The aim was to find, among 14 single layers, a crystal whose in-plane Young's modulus is 81.5 N/m to within 1.0 N/m. Each candidate was calculated separately using Stillinger-Weber in LAMMPS. Listed here is the mean nearest-neighbour distance of each candidate, as obtained in earlier calculations.

| candidate | mean nearest-neighbour distance (Å) |
|---|---|
| MoS2 | 2.381 |
| WTeS | 2.501 |
| Mo4Te4Se3S | 2.569 |
| WMoTe4 | 2.730 |
| Mo4Te4SeS3 | 2.538 |
| Mo3SeS5 | 2.398 |
| WSeS | 2.441 |
| Mo2Se3S | 2.463 |
| W2MoTe6 | 2.730 |
| W2MoS6 | 2.384 |
| Mo2SeS3 | 2.403 |
| MoSe2 | 2.529 |
| Mo3Se5S | 2.484 |
| W3TeSe5 | 2.535 |

The choice of the next candidate is guided by earlier results for single layers, in which a larger mean nearest-neighbour distance mostly coincided with a lower in-plane Young's modulus. The calculation for WSeS, the first candidate, gives 122.0 N/m. The value is too high. Moving to a larger mean nearest-neighbour distance, the next candidate was WMoTe4, with 2.730 Å, and it gave 82.1 N/m. This is the crystal in question, and the search ends after two runs.